## Crystals that contain nitrogen: finding a crystal by its Debye temperature

Which of these 11 crystals that contain nitrogen reaches a Debye temperature of 520.69 K? A miss of up to 20.00 K is allowed. We compute the Debye temperature of one candidate after another, using MACE-MPA-0+D3(BJ) in MACE 0.3.16. We start from the mean atomic mass, which is known for all candidates:

| candidate | mean atomic mass (u) |
|---|---|
| TiSi2GeN4O2 (P1) | 26.5 |
| Al3PN2 (Imm2) | 23.3 |
| Ga6As5N (P3m1) | 67.2 |
| In4PN3 (P-43m) | 66.5 |
| YSc2InN4 (R3m) | 43.7 |
| Sc2Al2InN5 (I4/mmm) | 32.9 |
| Al3BP2N2 (P-4m2) | 22.7 |
| HfSiGe2N4O2 (P1) | 44.0 |
| AlGa3InN5 (P2/m) | 42.1 |
| Sr2SiGeN4 (I-4) | 41.5 |
| Y2AlGa2N5 (R-3m) | 41.4 |

For crystals that contain nitrogen, earlier results link mean atomic mass and Debye temperature. Where the mean atomic mass is higher, the Debye temperature is mostly lower. That steers the search. Our first choice is Al3PN2. The calculation gives 699.36 K. A higher mean atomic mass should bring the value down. So we try Y2AlGa2N5, at 41.4 u. The result is 551.78 K. Drawing a straight line through the last two results suggests a mean atomic mass of about 45.2 u. Next is HfSiGe2N4O2, which comes nearest with 44.0 u. It returns 388.84 K. Too low. The next candidate should have a lower mean atomic mass. We take Sr2SiGeN4 (41.5 u), which gives 528.33 K. The search ends here. This crystal is the one.